**Finding the biaxial strain in the (0001) plane that gives Si3GeO8 (R-3) the band gap we want**

Our goal here is a band gap of 2.7 eV for Si3GeO8 (R-3), within 0.1 eV. We vary the biaxial strain in the (0001) plane and calculate each setting with PBEsol in VASP. Here the calculations cover -1.5, 0, +1.5 and +3 % and no other settings.

The first run, at +3 %, gives 2.0 eV. Starting at an end of the range, we get a value that is too low. That leaves one direction to search in. +1.5 % comes next and gives 2.4 eV. A straight line through our last two results says about +0.4 %. We pick 0 %, the setting nearest to it, and get 2.9 eV. Between 0 % and +1.5 % there is no other setting, and the target of 2.7 eV lies between their results. Neither is within the tolerance, so we report the closer one, 0 %, with 2.9 eV. Linear interpolation puts the target at about +0.6 %.